Target: a work function of 3.8 eV, with a tolerance of 0.1 eV, from a pool of 12 films that contain copper. We calculate candidates one by one with r2SCAN in VASP.

Earlier calculations give the mean nearest-neighbour distance of each candidate. The table below lists them.

| candidate | crystal structure | film | mean nearest-neighbour distance (Å) |
|---|---|---|---|
| Cu2Pt(010) | P2_1/m | 4.0 Å | 2.5189 |
| CuAg(11-20) | R-3m | 8.3 Å | 2.5901 |
| NiCuSb2(10-10) | P-3m1 | 10.5 Å | 2.5287 |
| SrCu2Sb2(100) | P4/nmm | 9.0 Å | 2.7282 |
| Zr2Cu(110) | I4/mmm | 9.0 Å | 2.7459 |
| CuS2(001) | Pa-3 | 5.7 Å | 2.1518 |
| CuPt2W(110) | P4/mmm | 3.9 Å | 2.6031 |
| CoCuSn2(10-10) | P-3m1 | 6.9 Å | 2.4957 |
| TiCu2AgW(110) | I4mm | 5.7 Å | 2.6078 |
| CrCuS2(11-20) | R3m | 3.5 Å | 2.2227 |
| MgCuSb(110) | half-Heusler | 10.9 Å | 2.6141 |
| CuAu3(111) | Cu3Au type | 6.9 Å | 2.7708 |

We can use what is known for films that contain copper. In earlier results, those with a larger mean nearest-neighbour distance mostly had a smaller work function, so that is how we pick.

The first candidate is TiCu2AgW(110), and its work function comes out as 4.2 eV.

That is too high, so the next pick has a larger mean nearest-neighbour distance: Zr2Cu(110), at 2.7459 Å. It gives 3.8 eV.

So this crystal is the one we were looking for.